The task is to find, among 12 crystals of space group Pm, one with an estimated Vickers hardness of 6.3 GPa (within 0.2 GPa). Candidates are calculated one by one using r2SCAN in VASP. Here is the bulk modulus of each candidate, from earlier calculations.

<table>
<tr><th>candidate</th><th>bulk modulus (GPa)</th></tr>
<tr><td>Al3GaSbAs3</td><td>69</td></tr>
<tr><td>AlGaIn2P4</td><td>77</td></tr>
<tr><td>Al2Ga2Sb2AsP</td><td>65</td></tr>
<tr><td>Al2GaInSb2As2</td><td>57</td></tr>
<tr><td>Si7Sn</td><td>87</td></tr>
<tr><td>Al3GaAs2P2</td><td>83</td></tr>
<tr><td>Al3GaP4</td><td>89</td></tr>
<tr><td>In4AsP3</td><td>65</td></tr>
<tr><td>AlGaSbP</td><td>67</td></tr>
<tr><td>SiGe</td><td>86</td></tr>
<tr><td>GaAl3As4</td><td>76</td></tr>
<tr><td>GaIn3P4</td><td>72</td></tr>
</table>

Among crystals of space group Pm, a higher bulk modulus has mostly gone with a higher estimated Vickers hardness in earlier results. That guides the choice here.

We start with GaIn3P4 and get 5.8 GPa.

The last result sits below the target. Next comes AlGaIn2P4, with its higher bulk modulus of 77 GPa, and it gives 6.4 GPa.

This is the crystal we were looking for, so the search stops here.